Among 12 yttrium-doped crystals, the task is to find a crystal whose change in volume per atom is 2.033 % to within 0.080 %. The change in volume per atom is calculated with r2SCAN, in VASP, candidate by candidate.

Earlier calculations supply the distance to the site's neighbours for the candidates, tabulated here.

| candidate | crystal structure | defect | mean distance to neighbours (Å) |
|---|---|---|---|
| Mg2C3 | Pnnm | Y-doped, cell of 40 atoms | 2.421 |
| LiZrAlPd | F-43m | Y-doped, cell of 32 atoms | 2.816 |
| HfO2 | P2_1/c | Y-doped, cell of 24 atoms | 2.270 |
| LaPd2Sb2 | P4/nmm | Y-doped, cell of 30 atoms | 3.560 |
| ZrZn2 | cubic Laves | Y-doped, cell of 24 atoms | 3.130 |
| HfIr3 | Cu3Au type | Y-doped, cell of 32 atoms | 2.844 |
| InSb | zinc blende | Y-doped, cell of 32 atoms | 2.976 |
| NbSiC2 | P3m1 | Y-doped, cell of 36 atoms | 2.362 |
| MgSc2S4 | spinel | Y-doped, cell of 28 atoms | 2.707 |
| ScP | rock salt | Y-doped, cell of 32 atoms | 2.739 |
| ZrO2 | P4_2/nmc | Y-doped, cell of 24 atoms | 2.279 |
| Al2SiO5 | Pnma | Y-doped, cell of 32 atoms | 2.181 |

The choice is guided by earlier results for yttrium-doped crystals: where the distance to the site's neighbours is larger, the change in volume per atom is mostly smaller.

A first calculation, for Y-doped HfIr3, gives 0.866 %. The result falls short, so a smaller distance to the site's neighbours is tried: Y-doped Mg2C3, at 2.421 Å, gives 1.851 %. A straight line through the last two results puts the target at a distance to the site's neighbours of about 2.343 Å. Of those left, Y-doped NbSiC2 comes nearest (2.362 Å) and gives 1.707 %. Against the rule of thumb, Y-doped NbSiC2 lands further from the target. The distance to the site's neighbours alone does not decide the outcome, and the search goes on. As the value is below the target, Y-doped ZrO2 is chosen next for its smaller distance to the site's neighbours of 2.279 Å. It yields 2.031 %. Close enough to 2.033 %, so this crystal is the one looked for.